### Searching crystals of space group Amm2 for a given formation energy

Out of 10 crystals of space group Amm2, we want the one with a formation energy of −2.2731 eV/atom, within 0.1000 eV/atom. Candidates are calculated in turn with r2SCAN, using VASP.

The table shows the mean nearest-neighbour distance of every candidate, taken from earlier calculations.

```
candidate     mean nearest-neighbour distance (Å)
Hf2Ta3N5                                   2.2341
TaVFe2O8                                   1.8046
CaTi2PbO6                                  1.9896
ZrHfTi2N2                                  2.1443
ZrHfSi2O8                                  1.8535
La2Pd4AsP3                                 2.5519
B8SbAsP6                                   1.9797
InAgAu2                                    2.8968
Ti3Al2Ni2Cu3                               2.5867
Ga2In2Sb3P                                 2.5915
```

The choice follows a trend seen for crystals of space group Amm2. Earlier results show that a larger mean nearest-neighbour distance mostly comes with a higher formation energy.

The first candidate is B8SbAsP6, and its formation energy comes out as −0.2917 eV/atom. Too high. We move to a smaller mean nearest-neighbour distance and take TaVFe2O8, with 1.8046 Å, which gives −2.2376 eV/atom. That matches the target −2.2731 eV/atom within the tolerance, so this is the crystal we wanted.